We search 10 crystals of space group Imm2 for one with a mean nearest-neighbour distance of 1.88 Å, give or take 0.02 Å, running r2SCAN in VASP 6.6.1 for one candidate at a time. The mean atomic mass is already known for every candidate:

```json
[
  {"candidate": "TaWN2", "mean atomic mass (u)": 98},
  {"candidate": "BaSrSn2Se6", "mean atomic mass (u)": 94},
  {"candidate": "HfTaSiO6", "mean atomic mass (u)": 54},
  {"candidate": "Si3Ge4Sn2C", "mean atomic mass (u)": 62},
  {"candidate": "AlIn2AsN2", "mean atomic mass (u)": 60},
  {"candidate": "BaSr3Ni4O8", "mean atomic mass (u)": 48},
  {"candidate": "TiW3N2", "mean atomic mass (u)": 105},
  {"candidate": "TiTaN2", "mean atomic mass (u)": 64},
  {"candidate": "GaB2As3", "mean atomic mass (u)": 53},
  {"candidate": "Si3Ge2O10", "mean atomic mass (u)": 26}
]
```

For crystals of space group Imm2, earlier results link a higher mean atomic mass to a larger mean nearest-neighbour distance in most cases. That guides which candidate comes next.

The calculation for TaWN2, our first pick, gives 2.20 Å.

Above target, so a lower mean atomic mass is next: TiTaN2 (64 u) gives 2.17 Å.

Too high. We pick BaSr3Ni4O8 with a lower mean atomic mass of 48 u and obtain 2.05 Å.

We need a lower value and turn to Si3Ge2O10, with a lower mean atomic mass of 26 u. It returns 1.64 Å.

End of search: four runs give no match. Going by the rule and the results, the wanted crystal needs a mean atomic mass from 26 u to 48 u. The remaining candidates all lie outside that window, and BaSr3Ni4O8 comes closest with 2.05 Å.